### Selection by density within a set of crystals of space group R3m that contain germanium

Among 9 crystals of space group R3m that contain germanium, which one has a density of 2.579 g/cm³? The tolerance is 0.100 g/cm³. Candidates are calculated one after another with SevenNet-0 in SevenNet. The following table gives the mean atomic mass of all candidates. These values were available before the search.

```
candidate  mean atomic mass (u)
Si2GeC                       35
SiGe3                        61
Si5Ge2C                      37
Si4GeSn2                     60
Si6Ge                        34
Si9Ge                        33
ZrHf2GeO8                    54
Si3GeSnC3                    39
GaInGeO4                     46
```

Earlier results for crystals of space group R3m that contain germanium show that those with a higher mean atomic mass mostly have a higher density. This trend guides the choice of candidates. We start with Si2GeC. The calculation gives 3.950 g/cm³. The value is above the target. The next candidate needs a lower mean atomic mass. Si9Ge has 33 u and gives 2.613 g/cm³. This is the crystal that was looked for. No further candidates need to be checked.